Finding the share of Al replaced by Ga that gives AlAgO2 (R-3m) a target mean nearest-neighbour distance

Which share of Al replaced by Ga brings the mean nearest-neighbour distance of AlAgO2 (R-3m) to 2.0188 Å, within 0.0030 Å? The answer is sought with PBEsol in the unnamed code. Calculations are available only at the following settings: 0, 33.3, 66.7 and 100 %.

The first run, at 33.3 %, gives 1.9692 Å. The result falls short of the target. A second run at 66.7 %, needed to find the direction, yields 1.9760 Å. Moving further in the same direction, to 100 %, gives 2.0169 Å. The result is close enough to the target of 2.0188 Å, and the search stops here.